Candidates: 16 crystals with the zinc-blende structure. Wanted: a volume per atom of 28.35 Å³, tolerance 0.90 Å³. The volume per atom is computed candidate by candidate with AM05 in VASP. The table lists the mean atomic mass of all candidates, known beforehand.

```json
[
  {"candidate": "GaAs", "mean atomic mass (u)": 72.32},
  {"candidate": "MnN", "mean atomic mass (u)": 34.47},
  {"candidate": "GeSn", "mean atomic mass (u)": 95.67},
  {"candidate": "AlN", "mean atomic mass (u)": 20.49},
  {"candidate": "SiC", "mean atomic mass (u)": 20.05},
  {"candidate": "RhGe", "mean atomic mass (u)": 87.77},
  {"candidate": "BeS", "mean atomic mass (u)": 20.54},
  {"candidate": "HfC", "mean atomic mass (u)": 95.25},
  {"candidate": "BeTe", "mean atomic mass (u)": 68.31},
  {"candidate": "MgTe", "mean atomic mass (u)": 75.95},
  {"candidate": "CdTe", "mean atomic mass (u)": 120.00},
  {"candidate": "BeSe", "mean atomic mass (u)": 43.99},
  {"candidate": "GaBi", "mean atomic mass (u)": 139.35},
  {"candidate": "CdS", "mean atomic mass (u)": 72.23},
  {"candidate": "HgS", "mean atomic mass (u)": 116.33},
  {"candidate": "GeC", "mean atomic mass (u)": 42.32}
]
```

Among crystals with the zinc-blende structure, a higher mean atomic mass mostly goes with a larger volume per atom. This is known from earlier results. The search uses it to pick candidates. AlN is calculated first. It gives 10.48 Å³. That is too low. Next comes a crystal with a higher mean atomic mass: GeSn, at 95.67 u. It gives 28.94 Å³. This is the crystal that was looked for. The search ends here.